ZnCdSn2O6 (R3): adjusting the share of Sn replaced by Ge to reach a set band gap

Problem: at which share of Sn replaced by Ge does the band gap of ZnCdSn2O6 (R3) reach 2.520 eV, within 0.040 eV? We answer this with SCAN calculations in VASP 6.6.1. All geometries come from an earlier relaxation with PBEsol. Calculations are available only at the following settings: 0, 25, 50, 75 and 100 %.

A first calculation at 25 % returns 1.846 eV. One run cannot show whether to increase or decrease the setting, and the value is too low. At 50 % we obtain 2.036 eV.

Continuing in the same direction to 100 % gives 2.495 eV. Since this result is within the tolerance of the target, no further run is needed.